Our target is a density of 4.348 g/cm³ for Si4GeSnC4 (P3m1), within 0.010 g/cm³, and the setting to vary is the biaxial strain in the (10-10) plane. Each run is a GFN1-xTB calculation in tblite 0.8.0. Only certain settings are open to the calculations here, namely -2, -1, 0, +1 and +2 %.

We begin at 0 %, which yields 4.290 g/cm³. At this point the value is too low. It is well established that stretching a crystal usually lowers its density, so -2 % is the sensible next step. It gives 4.410 g/cm³. If the last two results are joined by a straight line, the target lies at about -1.0 %. The nearest setting available, -1 %, gives 4.348 g/cm³. The result is within the tolerance, so the search finishes after three runs.